**Finding the pressure at which NbN (WC type) reaches a target lattice parameter a**

Using rSCAN in VASP 6.6.1, I look for the pressure at which NbN (WC type) reaches a lattice parameter a of 2.932 Å, within 0.002 Å. Available settings: 0, 3, 6, 9 and 12 GPa. Calculations at other settings are not possible.

My first run is at 0 GPa. It gives 2.969 Å.

Result so far: too high. It is known that pressure usually shortens the lattice parameters, which points to 6 GPa. That run gives 2.950 Å.

A straight line through the last two runs reaches the target at about 11.7 GPa. The nearest available setting is 12 GPa, which gives 2.933 Å.

This meets the target within the tolerance, which ends the search after three runs.